# Finding a crystal with a given band gap among crystals of space group R3 that contain oxygen

Task: among 10 crystals of space group R3 that contain oxygen, find one with a band gap of 5.96 eV, within 0.09 eV. Each candidate is calculated in turn with PBE0@PBE in GPAW. The geometries used here were relaxed with another method, PBE.

The mean atomic mass of each candidate is already known:

```
candidate   mean atomic mass (u)
Li2NbBiO6                     41
AlIn3O6                       47
YGa3O6                        39
MgZnSiGeO6                    29
NaLiZrMoO6                    31
ZnCdGe2O6                     42
ZnHgSn2O6                     60
Mg2SiSnO6                     29
Li2ZrMoO6                     30
HfZn2SiO6                     43
```

Earlier results for crystals of space group R3 that contain oxygen show that a higher mean atomic mass mostly goes with a smaller band gap. We use this to choose.

The calculation for Li2NbBiO6 comes first. It gives a band gap of 3.52 eV. The value is too low. A lower mean atomic mass should help, so we try MgZnSiGeO6 (29 u). It gives 5.98 eV. Result: MgZnSiGeO6, with 5.98 eV. This is close enough to 5.96 eV. In total, two runs were made.